**Pressure as a means of fixing the volume per atom of YN (rock salt)**

This experiment determines, with PBEsol in the unnamed code, the pressure at which YN (rock salt) has a volume per atom within 0.07 Å³ of 14.00 Å³. The available settings are limited to -1, 0, 2.1, 4.5, 9, 15, 22.5 and 30 GPa, and each run uses one of these.

An initial run at 0 GPa returns 14.31 Å³.
The current result is too high. It is known that pressure lowers the volume per atom, so the search moves to 9 GPa, where the value is 13.65 Å³.
On a linear estimate the target lies at about 4.2 GPa. Of the settings available, 4.5 GPa is nearest. It gives 13.96 Å³.
This is within the tolerance, and the search ends.